Our goal is to find, among 11 crystals that contain germanium, a crystal with a longitudinal speed of sound of 8.968 km/s, to within 0.200 km/s. The longitudinal speed of sound is calculated with rigid-ion Morse in LAMMPS 22 Jul 2025, one candidate at a time. Earlier calculations give us the volume per atom of every candidate, as listed here:

| candidate | volume per atom (Å³) |
|---|---|
| Ti2SiGeO8 (Imm2) | 9.675 |
| SiGe2SnO8 (Imm2) | 9.744 |
| MgZn3Si2Ge2O12 (P1) | 11.792 |
| ZrGeO4 (P-42_1m) | 11.052 |
| Ti2SiGeO8 (C2/m) | 9.649 |
| Mg2Ge3O8 (P6_3mc) | 10.447 |
| GeSnO4 (Pmmm) | 10.689 |
| ZrGeO4 (P2/c) | 12.204 |
| MgGe2O5 (P-1) | 10.509 |
| SiGeSn2O8 (P-4m2) | 23.587 |
| ZrSi2GeO8 (C2) | 16.114 |

Earlier results for crystals that contain germanium show that those with a larger volume per atom mostly have a lower longitudinal speed of sound, and we use this to guide the choice. We start with Ti2SiGeO8 (C2/m), and its longitudinal speed of sound comes out as 9.784 km/s. Too high. ZrGeO4 (P-42_1m), whose volume per atom is 11.052 Å³, is larger in volume per atom and gives 8.909 km/s. That matches the target of 8.968 km/s, and we can stop after two runs.